Adjusting the shear strain between [001] and [010] to set the mean nearest-neighbour distance of Co2Pt2Si3Ge (Pm)

The question here is at which shear strain between [001] and [010] the mean nearest-neighbour distance of Co2Pt2Si3Ge (Pm) reaches 2.315 Å, within 0.001 Å. We answer it with PBEsol calculations in Quantum ESPRESSO 7.5. For this question the available settings are 0, +1.8, +3.6 and +5.4 %. Intermediate values cannot be run.

The first run, at 0 %, gives 2.318 Å. Because the first run already sat at the end of the range and came out too high, every remaining setting lies on one side of it. We therefore continued with +1.8 % and obtained 2.315 Å. That is close enough to the target of 2.315 Å, and the search stops after two runs.